Finding a crystal with a given ionisation energy among films with (100) faces that contain antimony

Goal: an ionisation energy of 3.7 eV (tolerance 0.1 eV) among 14 films with (100) faces that contain antimony. Method: PBE in VASP, one candidate per run.

From earlier calculations I already have the mean nearest-neighbour distance for every candidate, as shown in the following table.

<table>
<tr><th>candidate</th><th>crystal structure</th><th>film</th><th>mean nearest-neighbour distance (Å)</th></tr>
<tr><td>AlGa2Sb2As(100)</td><td>Imm2</td><td>4.3 Å</td><td>2.548</td></tr>
<tr><td>AlIn2Sb3(100)</td><td>I-4m2</td><td>4.6 Å</td><td>2.748</td></tr>
<tr><td>In3SbAs2(100)</td><td>Imm2</td><td>6.7 Å</td><td>2.706</td></tr>
<tr><td>BaCdSbF(100)</td><td>P4/nmm</td><td>9.3 Å</td><td>2.724</td></tr>
<tr><td>Na2MgZnSb2(100)</td><td>–</td><td>9 Å, Mg at the surface</td><td>2.881</td></tr>
<tr><td>AlInSbN3(100)</td><td>–</td><td>10 Å, Sb at the surface</td><td>1.984</td></tr>
<tr><td>Al2GaSb2As(100)</td><td>Imm2</td><td>4.3 Å</td><td>2.512</td></tr>
<tr><td>Al6Sb2AsP3(100)</td><td>C2</td><td>12.3 Å</td><td>2.435</td></tr>
<tr><td>Ga5Sb2As2P(100)</td><td>Imm2</td><td>8.3 Å</td><td>2.476</td></tr>
<tr><td>In5Sb2As3(100)</td><td>Imm2</td><td>4.5 Å</td><td>2.674</td></tr>
<tr><td>CdSb2(100)</td><td>Pna2_1</td><td>5.7 Å</td><td>2.820</td></tr>
<tr><td>In3SbAsP(100)</td><td>Imm2</td><td>6.6 Å</td><td>2.666</td></tr>
<tr><td>Ga5Sb2As3(100)</td><td>C2</td><td>18.8 Å</td><td>2.546</td></tr>
<tr><td>Na2ZnSnSb2(100)</td><td>–</td><td>9 Å, Sn at the surface</td><td>2.936</td></tr>
</table>

For films with (100) faces that contain antimony, earlier results show that a larger mean nearest-neighbour distance mostly goes with a lower ionisation energy, and I choose the next candidate on that basis.

I began with CdSb2(100), whose ionisation energy I calculated as 4.6 eV. The result is above the target. Next came Na2ZnSnSb2(100), with a larger mean nearest-neighbour distance of 2.936 Å, which gave 3.7 eV. This crystal is the one I was looking for.